## A search among crystals that contain arsenic for a prescribed shear modulus

Which of 11 crystals that contain arsenic has a shear modulus of 42.17 GPa, within 1.00 GPa? The candidates are calculated one by one with PET-OMat-S+D3(BJ) in UPET. Earlier calculations provide the volume per atom for each candidate, as given in the following table.

| candidate | structure | volume per atom (Å³) |
|---|---|---|
| Mg2Ge2Sb3As | C2 | 29.31 |
| AlGa4As5 | I-4 | 22.92 |
| Ga2In2Sb2AsP | Pm | 27.90 |
| Al2Ga4Sb3As3 | P3m1 | 25.75 |
| Al2GaInSbAsP2 | Cm | 24.07 |
| Al4AsP3 | Amm2 | 20.85 |
| AlIn4AsP4 | Cm | 24.87 |
| Cd2AsI | P3m1 | 33.24 |
| Al2Ga4As3P3 | P3m1 | 21.52 |
| Cd2Ge2AsP3 | C2 | 22.95 |
| Al3Ga3As5P | P3m1 | 22.40 |

The choice is guided by earlier results for crystals that contain arsenic, in which those with a larger volume per atom mostly have a lower shear modulus.

The search begins with Cd2AsI, which gives 8.72 GPa. Since the value is too low, a candidate with a smaller volume per atom follows, namely Al2Ga4As3P3 with 21.52 Å³. The calculation gives 42.68 GPa. The result matches the target of 42.17 GPa, so this is the crystal that was looked for.